# Reaching a wanted mean nearest-neighbour distance in Sn6O (P-31m): a scan of the pressure

Calculations with SevenNet-0 in SevenNet are used to find the pressure at which Sn6O (P-31m) has a mean nearest-neighbour distance of 2.38 Å, to within 0.01 Å. The choice is limited to 0, 2, 4 and 8 GPa, because runs were possible only at these settings.

The search begins at 4 GPa, and the result there is 2.41 Å. Up to this point the value was too high. It is known that pressure usually brings the atoms closer together, so the search moved to 8 GPa and obtained 2.38 Å. This meets the target within the tolerance, which ended the search.